# Searching crystals of space group Immm that contain oxygen for a chosen mean nearest-neighbour distance

Here the target is a mean nearest-neighbour distance of 1.87 Å, within 0.01 Å. There are 15 crystals of space group Immm that contain oxygen to choose from. We work through them one at a time with PBEsol in GPAW. For each candidate we already have the mean atomic mass:

| candidate | mean atomic mass (u) |
|---|---|
| MgZn2O3 | 33.84 |
| Ti2NbWO8 | 41.71 |
| HfGe3O8 | 43.70 |
| Ba2PdO3 | 71.51 |
| Hf2GeSnO8 | 56.36 |
| ZrTi3O8 | 30.23 |
| BaY2FeO5 | 50.11 |
| SiGe2SnO8 | 35.00 |
| Si3SnO8 | 27.58 |
| SiGeSn2O8 | 38.84 |
| SiGe3O8 | 31.16 |
| HfSiSn2O8 | 47.67 |
| Hf2SiGeO8 | 48.81 |
| VSn3O8 | 44.59 |
| SiSn3O8 | 42.68 |

In crystals of space group Immm that contain oxygen, mean atomic mass and mean nearest-neighbour distance mostly move together. Those with a higher mean atomic mass tend to have a larger mean nearest-neighbour distance. We choose with this in mind. First up is SiSn3O8, with a result of 1.91 Å. A lower mean atomic mass should bring the value down. So we try SiGeSn2O8, at 38.84 u. The result is 1.87 Å. That is the crystal we wanted. It took two runs.